Calculations with PBE, run in CP2K, are used here to find the share of S replaced by Se that brings the mean nearest-neighbour distance of Cd4TeS3 (Amm2) to 2.6642 Å within 0.0050 Å. Here the choice is restricted: a run can be set up at 0, 33.3, 66.7 and 100 %, but nowhere else.

The first run, at 33.3 %, gives 2.6336 Å.

This lies below the target. A second run at 100 % is needed to find the direction, and it gives 2.7178 Å.

By a linear estimate from the last two runs, the target lies near 58 %. The run at 66.7 %, the nearest setting available, gives 2.6632 Å.

With that, the target of 2.6642 Å is met within the tolerance after three runs.